# Finding the right pressure for the minimum direct gap of GaInCu2O4 (C2/m)

The question was at which pressure the minimum direct gap of GaInCu2O4 (C2/m) reaches 0.901 eV, to within 0.010 eV. I've tried to answer it with PBEsol calculations in the unnamed plane-wave code. The set-up only allows runs at 0, 2.5, 5 and 7.5 GPa, so I can't check any intermediate values.

At 2.5 GPa, the starting point, the result was 0.764 eV. Too low, then, though from one point there's no telling which way to go. I therefore did a second run at 5 GPa, which came out at 0.835 eV. A straight line through the last two runs reaches the target at about 7.3 GPa. The nearest available setting is 7.5 GPa, which gave 0.900 eV. That falls within the tolerance, so no further runs were needed.